# Density of KTaO3 (cubic perovskite) as a function of biaxial strain in the (001) plane

This entry determines the biaxial strain in the (001) plane at which KTaO3 (cubic perovskite) attains a density of 7.323 g/cm³, within a tolerance of 0.020 g/cm³. The calculations use PET-OMAD-S and were run in UPET 0.3.1. It should be understood that results can be obtained solely at -3.6, -2.4, -1.2 and 0 %.

A first calculation at 0 % yields 7.033 g/cm³. The next run uses -1.2 % and gives 7.174 g/cm³. This setting was chosen because the value so far was too low, and stretching a crystal usually lowers its density. Drawing a straight line through the two most recent results, one expects the target at roughly -2.5 %. At -2.4 %, the nearest setting to this, the value is 7.320 g/cm³. This value lies within the tolerance, so no further runs are needed.